### Determination of the share of Si replaced by Ge at which TiSi2 (Cmcm) attains a prescribed lattice parameter c

The following question is considered: at which share of Si replaced by Ge is a lattice parameter c of 3.586 Å obtained for TiSi2 (Cmcm), within 0.002 Å? It is answered by calculations with PET-MAD-S 1.6 in UPET 0.3.1. The settings open to calculation are restricted to 0, 5, 12.5 and 25 %.

The first run, at 5 %, gives 3.550 Å. The result lies below the target, and one run does not indicate the direction of change. A second run is therefore made at 12.5 %, giving 3.563 Å. A linear estimate from the last two runs places the target at about 25.8 %. The run is therefore made at 25 %, the nearest available setting, and yields 3.585 Å. The deviation from the target of 3.586 Å is within the tolerance, so the search stops here, after three runs in all.